The aim is to find, among 12 crystals of four elements, a crystal with a bulk modulus of 56 GPa, to within 3 GPa. Each candidate is calculated in turn with PBE in VASP.

Earlier calculations give the volume per atom of each candidate:

| candidate | volume per atom (Å³) |
|---|---|
| MgPbTeSe (R3m) | 28.155 |
| Zn3CdSe2S2 (P3m1) | 23.280 |
| Ba2ZnSeO6 (Fm-3m) | 13.283 |
| Zn3HgTe2Se2 (P3m1) | 28.262 |
| Cd3TeSeS (P3m1) | 30.557 |
| In5SbAs2P2 (Imm2) | 29.537 |
| CaTiSO2 (P3m1) | 14.273 |
| ScAl2InN4 (R-3m) | 10.357 |
| BaZnPF (P4/nmm) | 20.701 |
| Na2LiSbI6 (P4/m) | 39.914 |
| Al5GaAs5P (Pmm2) | 23.101 |
| Mg3Zn2CdSe6 (P3m1) | 26.261 |

Earlier results for crystals of four elements show that those with a larger volume per atom mostly have a lower bulk modulus. I use this to guide the choice.

1. I start with Zn3HgTe2Se2, which gives 45 GPa.
2. The result is below the target. Next is Mg3Zn2CdSe6, whose volume per atom is smaller at 26.261 Å³. It gives 48 GPa.
3. Drawing a straight line through the last two points, I expect the target at a volume per atom of roughly 20.925 Å³. I pick BaZnPF (20.701 Å³) and get 54 GPa.

This crystal meets the target, which ends the search after three runs.